Using PET-OMat-S in UPET, we search for the biaxial strain in the (001) plane that gives Al8SbAs7 (Pm) a density of 3.656 g/cm³, within 0.009 g/cm³. The choice is limited to -1, 0, +1 and +2 %, because runs were possible only at these settings.

Starting at 0 % gives a value of 3.680 g/cm³. Up to this point the value was too high. It is known that stretching a crystal usually lowers its density, so the search moved to +2 % and obtained 3.590 g/cm³. A straight line through the last two runs reaches the target at about +0.5 %. The nearest available setting is +1 %, which gives 3.635 g/cm³. Both 0 % and +1 % miss the target of 3.656 g/cm³, one from above and one from below, and no setting lies between them. The closer one is +1 %, which gave 3.635 g/cm³. Drawing a straight line between the two results gives about +0.5 % for the target.